In this exercise we ask at which pressure the melting point of CoSi2 (fluorite) reaches 1995.9 K, within 5.0 K. We answer it with r2SCAN calculations in VASP. Melting points come from a machine-learned potential, with a correction to r2SCAN. For this exercise, a calculation can be done at 0, 2, 4 and 6 GPa, but not in between or beyond these values.

Run one is at 0 GPa and yields 1910.1 K. We began at one end of the range and got a value below the target. The search can only continue in one direction now. Trying 2 GPa gives 1911.4 K. The direction was right, so we continue further, to 6 GPa. The result is 2014.0 K. The results at 2 GPa and 6 GPa lie on either side of the target. A run at 4 GPa, between them, gives 1995.4 K. This meets the target of 1995.9 K within the tolerance, which took four runs in all.